Targeting a specified density in Ba2ZrTiO6 (P4/mmm) through control of strain along [001] under uniaxial stress

Calculations with PBE, performed in Quantum ESPRESSO 7.5, are used to determine the strain along [001] under uniaxial stress at which the density of Ba2ZrTiO6 (P4/mmm) equals 6.032 g/cm³ to within 0.005 g/cm³. Within this study, a crystal can be evaluated at -1.6, -0.8, 0, +0.8 and +1.6 % only.

The initial setting is 0 %. This gives 6.009 g/cm³. The result up to this point is too low. Given that stretching a crystal usually lowers its density, the setting −0.8 % is examined next. It gives 6.035 g/cm³. This is within the tolerance around the target, and no further runs are needed. The search required two runs in total.